## Searching point defects in crystals that contain arsenic for a chosen change in volume per atom

Which of 10 point defects in crystals that contain arsenic has a change in volume per atom of 0.74 %, within 0.10 %? To find out, we calculate the change in volume per atom with PBEsol in GPAW 26.7.0, one candidate at a time. We can start from earlier results, which give the following values of distance to the site's neighbours for the candidates.

```
candidate,crystal structure,defect,mean distance to neighbours (Å)
MoAs2,C2/m,25% Ta,2.81
Ga2InAs3,Cmc2_1,"Ge-doped, cell of 24 atoms",2.51
AlGa5As6,P3m1,"Si-doped, cell of 36 atoms",2.40
Al4Sb3As,P-43m,"Zn-doped, cell of 32 atoms",2.57
AlAgAs2P2,C2,"Se-doped, cell of 24 atoms",2.64
Al3As2P,I-4m2,"Ge-doped, cell of 30 atoms",2.47
Al2InAs3,C222,"P-doped, cell of 24 atoms",2.44
Al3In3AsP5,P3m1,"Pb-doped, cell of 48 atoms",2.68
AlInAsP,R3m,"Zn-doped, cell of 28 atoms",2.38
Li2Mg3As2Se,P4/mmm,16.7% Sb,2.82
```

Earlier results for point defects in crystals that contain arsenic offer a useful guide: those with a larger distance to the site's neighbours mostly have a larger change in volume per atom as well. We start with Zn-doped AlInAsP, which comes out at −1.83 %. The result is below the target, so we turn to a crystal with a larger distance to the site's neighbours, namely Pb-doped Al3In3AsP5 (2.68 Å), which gives 0.68 %. This is the crystal we were looking for.